At which pressure does GaFe2 (P6/mmm) have a maximum atomic spin moment of 1.773 μB? A deviation of up to 0.009 μB is accepted. The search uses PBEsol calculations run in VASP 6.6.1. Calculations can be performed at 0, 3, 6, 9 and 12 GPa and at no other setting.

The first setting is 0 GPa. It yields 1.951 μB. Run 1 used the outermost setting. The value was above the target. Settings past this end do not exist. The search therefore continues inward with 6 GPa. This run gives 1.854 μB.

By a straight line through the last two points, the target lies near 11.0 GPa. 12 GPa is the nearest setting available. It yields 1.768 μB. The target of 1.773 μB is met within the tolerance. The search stops here.